The Young's modulus of ZnSe (zinc blende) is to be brought to 55.05 GPa, within 1.00 GPa. The required share of Zn replaced by Hg is found by runs with PET-OMAD-S, done in UPET. Runs are possible only at 0, 25, 50 and 75 %.

A first run at 75 % gives 46.30 GPa. Too low a value was returned by the first run. That run had been made at an extreme setting. For this reason the remaining candidates all lie on one side, and 25 % is taken next. The result is 63.79 GPa. By a linear estimate, about 50 % is needed. This is rounded to 50 %. There, 55.20 GPa is obtained. With this, the tolerance is met after three runs. No further runs are made.

The table below lists each run from the text above. The order is that in which the runs were made.

\begin{tabular}{lr}
\hline
share replaced (\%) & Young's modulus (GPa) \\
\hline
75 & 46.30 \\
25 & 63.79 \\
50 & 55.20 \\
\hline
\end{tabular}